**How to tune the mean nearest-neighbour distance of InBP2 (R3m) through the biaxial strain in the (0001) plane**

Our goal is a mean nearest-neighbour distance of 2.1413 Å for InBP2 (R3m), within 0.0010 Å, and the setting we can change is the biaxial strain in the (0001) plane. We find it by running PET-MAD-S 1.6 calculations in UPET. Before we look for an answer, keep in mind that calculations can only be run at a fixed set of settings, namely -2.4, -1.2, 0, +1.2 and +2.4 %.

As a starting point we choose 0 %, and the calculation gives 2.1266 Å.

Let us use what we know from physics. The current value is too low, and stretching a crystal usually moves its atoms apart. That points us toward +2.4 %, and the calculation gives 2.1410 Å.

That result lies within the tolerance, and we can stop here. The search took two runs.